Calculations with r2SCAN in VASP are used to identify which of 11 crystals of space group P-6m2 that contain tin has a mean nearest-neighbour distance of 2.68 Å, to within 0.03 Å. They are done one candidate at a time. Each candidate's mean atomic mass is available beforehand and is shown in the table.

| candidate | mean atomic mass (u) |
|---|---|
| K2SnPbO4 | 58.5 |
| Na2SnPbO4 | 54.5 |
| Cs2SnPCl | 90.2 |
| InAuSn2 | 137.3 |
| Pt4GeSn | 161.9 |
| SnSiO4 | 35.1 |
| Li2SnPbO4 | 50.5 |
| Cr6GeSn | 62.9 |
| Ti6AlSn | 54.1 |
| InNiSn2 | 102.7 |
| NiCu2Sn | 76.1 |

Since earlier results for crystals of space group P-6m2 that contain tin show that a higher mean atomic mass mostly comes with a larger mean nearest-neighbour distance, the candidates are chosen with this in mind. The calculation for InAuSn2, the first candidate, yields 2.91 Å. The value is above the target, which points to a lower mean atomic mass. Accordingly, InNiSn2 (mean atomic mass 102.7 u) is calculated and gives 2.68 Å. Since this is within the tolerance, this crystal is the one that was looked for.